**Finding the share of Al replaced by Cd that gives Mg3Al4 (C2/m) a chosen formation energy**

What share of Al replaced by Cd gives Mg3Al4 (C2/m) a formation energy of 0.013 eV/atom, within 0.003 eV/atom? LDA calculations in VASP 6.6.1 provide the answer. Calculations are available only at 0, 25, 50, 75 and 100 %.

At 75 %, the first run gives −0.041 eV/atom. Too low, but a single run gives no direction. A second run at 100 % gives −0.081 eV/atom. By a straight line through the last two points the target lies at about 41 %. The run at 50 %, nearest to it, gives −0.004 eV/atom. The step was in the right direction but too short. Going on to 25 % gives 0.005 eV/atom. The last two runs, joined by a straight line, point to about 3 %. At 0 %, the nearest available setting, the value is 0.019 eV/atom. No setting meets the target of 0.013 eV/atom. It lies between the results for 0 % and 25 %, and the closer of these is 0 % with 0.019 eV/atom. Linear interpolation places the target near 11 %.